This search covers 15 crystals that contain silver. The target is a formation energy of -1.2813 eV/atom, with a tolerance of 0.0400 eV/atom, and I calculate the candidates singly with HSE06 in VASP 6.6.1. I start from earlier calculations, which give the mean nearest-neighbour distance for every candidate:

| candidate | structure | mean nearest-neighbour distance (Å) |
|---|---|---|
| Ag2WO4 | spinel | 1.9939 |
| Sc2CuAgS4 | I-4 | 2.4086 |
| LiCdAgSiSe4 | I-4 | 2.4102 |
| CdAg2SnTe3S | Cc | 2.6193 |
| AlIn3Ag4Se8 | C2 | 2.5531 |
| GaAgSe2 | I-42d | 2.4845 |
| CuAg | CsCl type | 2.6837 |
| Ag2HgSiTeSe3 | Cm | 2.4619 |
| ScInAg2S4 | P222_1 | 2.4864 |
| MgAg2SnTe4 | Aem2 | 2.7742 |
| AlAgTe2 | P-4m2 | 2.6846 |
| Zn2GaAgS4 | I-42m | 2.3343 |
| MgAgSb | half-Heusler | 2.8194 |
| AlAgS2 | P-4m2 | 2.3457 |
| Mg4GaInAg2S8 | Amm2 | 2.4109 |

For crystals that contain silver, the formation energy is mostly higher where the mean nearest-neighbour distance is larger, according to earlier results. This guided my choice.

I started with GaAgSe2. Its formation energy comes out as -0.5855 eV/atom. The value is above the target. I therefore chose Ag2WO4, with its smaller mean nearest-neighbour distance of 1.9939 Å, and got -1.2672 eV/atom. With this result, I have found the crystal I was looking for, after two runs.